The aim is to find the biaxial strain in the (100) plane that brings the strain normal to the plane of ZrPtSe2S2 (C2/m) to 1.1 %, with a tolerance of 0.1 %. Runs were done with LDA in SIESTA. The available settings are limited to -1, -0.5, +0.5 and +1 %.

The initial run was done at −0.5 % and yields 0.5 %.

The value so far is too low. Since a crystal that is stretched in a plane usually gets thinner across it, the next run uses −1 %, which gives 1.1 %. With this, the tolerance is satisfied and the search was stopped.